**Identification of a crystal with a target volume per atom among crystals that contain antimony**

Which of 14 crystals that contain antimony has a volume per atom of 26.83 Å³, within 0.40 Å³, was determined by calculating the volume per atom of the candidates one by one with PBE in the unnamed plane-wave code.

The candidates are listed below together with their known mean atomic mass.

| candidate | mean atomic mass (u) |
|---|---|
| ScSbS3 (P6mm) | 52.58 |
| Sb2S5 (R-3m) | 57.69 |
| GaSb3 (P4/mmm) | 108.75 |
| Al4BSbP2 (P3m1) | 37.81 |
| ZnSb3 (Fm-3m) | 107.67 |
| MnSb (P4/mmm) | 88.35 |
| SbS2 (Cmcm) | 61.96 |
| CdSb2O2 (P6/mmm) | 77.59 |
| In3Sb2As (P6/mmm) | 110.48 |
| Hf2Sb3 (Pm-3m) | 144.45 |
| Sb3S5 (P4mm) | 65.70 |
| Be2Sb (I4/mmm) | 46.59 |
| Sn2Sb3 (R-3c) | 120.54 |
| AlB2Sb3 (Cmc2_1) | 68.98 |

For crystals that contain antimony, earlier results indicate that the volume per atom is mostly larger when the mean atomic mass is higher. This relation was applied in selecting the candidates.

1. For CdSb2O2, the first candidate, the volume per atom was calculated as 22.15 Å³.
2. The value being below the target, the next candidate was GaSb3, which has a higher mean atomic mass (108.75 u). It gave 26.29 Å³.
3. Fitting a straight line to the last two results pointed to a mean atomic mass of about 112.81 u. Next was In3Sb2As, with 110.48 u, the nearest available. Result: 26.78 Å³.

With this value, the crystal sought was found, and no further candidates were examined.